I now ask what strain along [001] under uniaxial stress brings the transverse strain of SiGeO4 (P2_1/c) to 0.34 %, allowing a tolerance of 0.04 %. To find out, I carried out a series of PBEsol calculations in VASP 6.6.1. Calculations are available only at the following settings: -1.5, -0.75, +0.75 and +1.5 %.

A first calculation at +0.75 % yields −0.21 %. The search has so far produced a value that is too low. As a crystal that is stretched in one direction usually shrinks across it, the setting to try next is −0.75 %. Its result is 0.21 %. On a linear estimate from the last two runs, the target lies at about −1.21 %. The next run was therefore at −1.5 %, which is as close as the settings allow, and it gives 0.42 %. Between −1.5 % and −0.75 %, which are adjacent among the available settings, the result passes through 0.34 %, but neither setting gives a value within the tolerance. I therefore report −1.5 % as the closest, with 0.42 %. Linear interpolation places the target at about −1.21 %.